The question is which of 11 crystals that contain zirconium comes within 0.0300 Å of a mean nearest-neighbour distance of 2.7352 Å. Calculations with r2SCAN+SOC in the unnamed code check one candidate at a time. The table gives the known mean atomic mass of each candidate.

```
candidate,structure,mean atomic mass (u)
Zr2Pb2P3Cl3,P-6m2,79.6
Zr3Al3C5,P6_3/mmc,37.7
Zr2TeSe,Amm2,97.3
ZrSe,NiAs type,85.1
ZrTaCo4Si4,Cmmm,62.0
ZrTi3N4,Cmmm,36.4
Zr4CN3,Cmmm,52.4
Zr4Ti4ZnAg3,I4mm,78.8
ZrO2,P4_2/nmc,41.1
Zr2C,CdI2 type,64.8
ZrTiSi2Ge2,F222,56.8
```

Among crystals that contain zirconium, earlier results show that a higher mean atomic mass mostly goes with a larger mean nearest-neighbour distance. This guides the choice.

For Zr3Al3C5, the first candidate, the calculation gives 2.1435 Å.

Since the value is too low, we choose Zr2Pb2P3Cl3, whose mean atomic mass is higher at 79.6 u. Its result is 2.7004 Å.

A linear estimate points to a mean atomic mass of roughly 82.2 u. The closest remaining candidate is ZrSe, with 85.1 u. It yields 2.7551 Å.

The result matches the target of 2.7352 Å within the tolerance. This is the crystal the search looks for.